Which of the films with (111) faces reaches a wanted surface energy

Using PET-OMat-S in UPET, I calculate the surface energy of 11 films with (111) faces one at a time until one gives 2.0 J/m² within 0.1 J/m².

From earlier calculations, I already have the mean nearest-neighbour distance for every candidate:

```
candidate   crystal structure    film  mean nearest-neighbour distance (Å)
La3In(111)         Cu3Au type  11.7 Å                               3.4518
Co(111)                   fcc   4.0 Å                               2.4002
Mn3Ge(111)         Cu3Au type   6.2 Å                               2.5576
CdPt3(111)         Cu3Au type  11.5 Å                               2.8185
Ni(111)                   fcc   8.1 Å                               2.4591
Pd(111)                   fcc   9.1 Å                               2.7787
Zr3Cd(111)         Cu3Au type  10.1 Å                               3.0629
Al3Cu(111)         Cu3Au type   9.1 Å                               2.6888
CeB6(111)               Pm-3m   4.7 Å                               1.7868
Rb2S(111)        antifluorite  13.6 Å                               3.3953
ScAl3(111)         Cu3Au type  11.8 Å                               2.8739
```

My choice was guided by earlier results for films with (111) faces. In these, a larger mean nearest-neighbour distance mostly comes with a lower surface energy.

For Mn3Ge(111), the first candidate, I get 1.7 J/m². The result is too low. I move to a smaller mean nearest-neighbour distance and try Co(111) (2.4002 Å), which gives 2.0 J/m². With this result, the search is complete. This is the crystal I was after.